## Finding the biaxial strain in the (001) plane that sets the density of NaGdO2 (I4_1/amd)

The density of NaGdO2 (I4_1/amd) should come to 6.015 g/cm³, give or take 0.007 g/cm³. We vary the biaxial strain in the (001) plane and compute the density with PBE in the unnamed plane-wave code. Calculations exist for 0, +1, +2 and +3 % and for no other settings.

At 0 %, the first run gives 6.061 g/cm³.

The current value is too high, and stretching a crystal usually lowers its density. We therefore try +1 % and get 6.019 g/cm³.

That is close enough to 6.015 g/cm³. The search stops after two runs.